Search over share of S replaced by Te for a target mean nearest-neighbour distance in Cd4SeS3 (Cm)

For Cd4SeS3 (Cm), the share of S replaced by Te was sought at which the mean nearest-neighbour distance equals 2.611 Å to within 0.009 Å, using SIESTA with PBEsol+D3(BJ). The runs are restricted to the settings 0, 33.3, 66.7 and 100 %.

At 33.3 %, the first calculation yielded 2.565 Å. Being below the target, this value calls for a second run to show which way to go. At 66.7 %, 2.617 Å was obtained. This lies within the tolerance, and the search was completed. An exact value of 2.611 Å would be expected at approximately 62.8 %, by interpolation between the runs.